The question is which pressure brings the lattice parameter a of Si3Ge2PbC2 (P3m1) to 3.172 Å, within 0.003 Å. Calculations with rev-vdW-DF2 in VASP answer it. The set of possible settings is limited to 0, 2, 4 and 6 GPa.

First setting: 0 GPa. Result: 3.192 Å. The value so far is too high. It is known that pressure usually shortens the lattice parameters. This points to 2 GPa. The run there gave 3.171 Å. This meets the target of 3.172 Å within the tolerance. The search stops after two runs.